Screening crystals that contain indium for a chosen density of states near the Fermi level

Out of 11 crystals that contain indium, we want the one with a density of states near the Fermi level of 0.210 states/eV per atom, within 0.010 states/eV per atom. Candidates are calculated in turn with AM05, using SIESTA. The table shows the mean nearest-neighbour distance of every candidate, taken from earlier calculations.

```
candidate	structure	mean nearest-neighbour distance (Å)
Al2InAgTe4	I-4	2.7363
In2Ag	antifluorite	2.8534
CaIn2Sn	P4/mmm	3.2521
InAgBi2	Immm	2.9733
InSn	CsCl type	3.2504
InAlSb2	Cm	2.8410
AlIn2SbN2	Imm2	2.1745
ZrInCN	P4/mmm	2.2971
InCu2	C2/m	2.5531
TiInCN	P4/mmm	2.2176
InN	rock salt	2.3403
```

We can use what is known for crystals that contain indium. In earlier results, those with a larger mean nearest-neighbour distance mostly had a higher density of states near the Fermi level, so that is how we pick.

The first candidate is InAgBi2, and its density of states near the Fermi level comes out as 0.455 states/eV per atom. Too high, which points to a smaller mean nearest-neighbour distance. ZrInCN, at 2.2971 Å, gives 0.213 states/eV per atom. The search stops with this crystal, since it is the one we were looking for.